The aim here is to find which of 13 crystals that contain tellurium has a volume per atom of 25.1 Å³ within 0.2 Å³, calculating the volume per atom with rev-vdW-DF2 in VASP 6.6.1 for one candidate at a time.

Known values of the mean atomic mass for all candidates are collected in the following table.

| candidate | structure | mean atomic mass (u) |
|---|---|---|
| Sn2Te3Se | P-6m2 | 117 |
| Mo3SnTe6Se2 | Cm | 111 |
| Bi2TeSe2 | R-3m | 141 |
| TiMo3Te5Se3 | P3m1 | 101 |
| HfPt2SnTe8 | P2/m | 142 |
| WMo2SnTe8 | P3m1 | 126 |
| HfPtTe4 | P2/m | 147 |
| TiWTe3Se | P3m1 | 116 |
| Hf2TiTe2Se4 | P3m1 | 108 |
| SnPb2Te2Se | P3m1 | 145 |
| Ge3Sb2Te4Se2 | R3m | 103 |
| VSnBiTe4 | R3m | 127 |
| Hg2SnTe2Se | P3m1 | 142 |

The choice of candidates was guided by a trend seen earlier for crystals that contain tellurium: where the mean atomic mass is higher, the volume per atom is mostly larger as well. The first candidate is Hg2SnTe2Se, whose volume per atom comes out as 27.8 Å³. Being too high, the result leads to VSnBiTe4, a candidate with a lower mean atomic mass of 127 u. Its calculation gives 30.1 Å³. The result for VSnBiTe4 moved away from the target, against the rule of thumb, so the mean atomic mass is evidently not all that counts. The search goes on. Since the result lies above the target, the next candidate has a lower mean atomic mass. It is TiMo3Te5Se3, at 101 u, and it gives 23.8 Å³. Drawing a straight line through the last two points gives a mean atomic mass of roughly 106 u for the target, and the nearest remaining candidate, Hf2TiTe2Se4 (108 u), yields 25.1 Å³. This is the crystal that was sought, and the search ends here.